Question: what pressure gives Re (hcp) a volume per atom of 14.560 Å³, within 0.010 Å³? Runs at several settings with PBEsol in Quantum ESPRESSO 7.5 answer it. Possible runs are restricted to the settings 0, 2, 4, 6 and 8 GPa.

A first calculation at 4 GPa gives 14.411 Å³. Current value: too low. Because pressure lowers the volume per atom, the search moves toward 2 GPa. Result: 14.482 Å³.

Drawing a straight line through the last two points puts the target near -0.2 GPa. We run at 0 GPa, the closest setting, and get 14.555 Å³. The result falls within the tolerance. No further runs are needed.